Among 14 crystals that contain phosphorus, a crystal with a formation energy of -0.95 eV/atom, within 0.04 eV/atom, is sought. The candidates are calculated individually with PBEsol in the unnamed plane-wave code. For each candidate, the volume per atom has already been calculated. These values are as follows.

| candidate | structure | volume per atom (Å³) |
|---|---|---|
| Pb2BiPO6 | P4/mmm | 14.016 |
| Al4SbP3 | Cm | 22.366 |
| Hf3P2S3 | P-62m | 18.745 |
| Ga2In3P5 | Imm2 | 23.149 |
| SrZrNi4P4 | C2/m | 13.653 |
| BaAgP | P6_3/mmc | 25.036 |
| NaScZn4P4 | P2/m | 17.319 |
| In2AsP | Pmn2_1 | 26.709 |
| In6SbP5 | Cm | 26.786 |
| Be2SiSnP4 | I-4 | 17.946 |
| RuP2 | Immm | 14.592 |
| Mo3AsP2 | P-62c | 14.693 |
| Ga4PN3 | P-43m | 13.341 |
| Cd2Sn2Sb3P | C2 | 31.650 |

Earlier results for crystals that contain phosphorus show that those with a larger volume per atom mostly also have a higher formation energy. This relation guides the choice of the next candidate.

For the first candidate, Al4SbP3, the formation energy comes out as -0.42 eV/atom.

The result is too high, so a crystal with a smaller volume per atom is taken next: SrZrNi4P4, with a volume per atom of 13.653 Å³. It gives -0.92 eV/atom.

This is the crystal that was sought, and the search ends here.